The aim is the share of Sr replaced by Ag at which the lattice parameter a of SrO (rock salt) comes to 5.1308 Å, within 0.0060 Å. The runs use PBEsol in VASP 6.6.1. The accessible settings are limited to 0, 6.25, 12.5 and 25 %.

At 25 %, the first run yields 5.0137 Å. Since the first run sat at the edge of the available settings and fell short of the target, the search can move in one direction only. 12.5 % comes next and yields 5.0805 Å. Still short of the target after a step in the right direction. Going on to 0 % gives 5.1341 Å. This is within the tolerance, so the search ends. Interpolating between the runs places exactly 5.1308 Å at about 0.77 %.

For reference, the full set of runs follows in chronological order.

| share replaced (%) | a (Å) |
|---|---|
| 25 | 5.0137 |
| 12.5 | 5.0805 |
| 0 | 5.1341 |